At which biaxial strain in the (0001) plane does the maximum zone-centre phonon frequency without LO shift of TiSe2 (CdI2 type) come to 322 cm⁻¹, within 1 cm⁻¹? This question is addressed by PBE+D3(BJ) calculations performed with VASP 6.6.1. The search is restricted to the discrete settings -2.4, -1.6, -0.8 and 0 %.

Starting at -0.8 %, we obtain 318 cm⁻¹. As the result lies below the target and the direction of change is not yet known, a second calculation is carried out at 0 %. It gives 313 cm⁻¹. From a linear estimate through the last two points, the target should lie at roughly -1.44 %. At -1.6 %, the closest available setting, we obtain 322 cm⁻¹. This value meets the target within the tolerance, and no further calculations are required.